The strain along [010] under uniaxial stress at which Si2Ge3Sn2C (Amm2) attains a volume per atom of 20.561 Å³, within 0.007 Å³, is sought through calculations with LDA in CP2K 2026.2. Results are available solely for 0, +0.5, +1 and +1.5 %.

At 0 % the result is 20.461 Å³. With the current value too low, the search moves to +1 %, because stretching a crystal usually gives it more volume. This setting gives 20.541 Å³. A further step, to +1.5 %, yields 20.576 Å³. Neither +1 % nor +1.5 %, adjacent among the available settings, gives a result within the tolerance of the target value, although the target of 20.561 Å³ lies between them. The best available is +1.5 %, at 20.576 Å³. The straight line joining the two results meets the target at about +1.29 %.